At which biaxial strain in the (100) plane does the Fermi velocity of NiB (Cmcm) come to 4.334 ×10⁵ m/s, within 0.010 ×10⁵ m/s? We answer this with PBEsol calculations in GPAW. The search is limited to the settings -2.4, -1.6, -0.8 and 0 %.

A run at -1.6 % comes first. It returns 4.420 ×10⁵ m/s. This is too high. One run does not show which way to go. A second run at -0.8 % gives 4.468 ×10⁵ m/s. The linear estimate from the last two runs is about -3.03 %. We run the nearest setting, -2.4 %. The result is 4.329 ×10⁵ m/s. This is within the tolerance. The search ends.